### Target maximum atomic spin moment for MnPdGe (P-62m): search over share of Ge replaced by Si

The share of Ge replaced by Si is sought at which MnPdGe (P-62m) has a maximum atomic spin moment of 2.966 μB, to within 0.010 μB. The maximum atomic spin moment is calculated with LDA using GPAW. Runs can be performed at 0, 33.3, 66.7 and 100 %, and at no other setting.

Starting at 0 %, the calculation returns 3.078 μB.

The first run used the extreme setting at one end of the available range, and its value was already too high. Only settings on one side of it could therefore bring the value down, and the next run used 33.3 %, which gave 2.994 μB.

Moving further in the same direction, the next run at 66.7 % gives 2.944 μB, since the last step was not sufficient.

The search ends without a match. The settings 33.3 % and 66.7 % are adjacent, and their results bracket the target of 2.966 μB, yet both fall outside the tolerance. The closest result, 2.944 μB, belongs to 66.7 %. A straight line between the two results meets the target at approximately 52 %.